Tuning the band gap of Sc4ZnCdO8 (F-43m) by shear strain between [110] and [001]

The aim is to determine at which shear strain between [110] and [001] the band gap of Sc4ZnCdO8 (F-43m) reaches 3.627 eV, within 0.006 eV. This is addressed with calculations at the r2SCAN level in VASP. Calculations are available only at 0, +1.5, +3 and +4.5 %.

Initially, a run is made at +3 %. It returns 3.556 eV. This is below the target. As a single run does not show which direction to take, a second run is made at +1.5 %. It gives 3.597 eV. A straight line through the two most recent results suggests the target near +0.4 %. The closest available setting is at 0 %, and there the value is 3.629 eV. The result meets the target of 3.627 eV within the tolerance, so the search stops after three runs.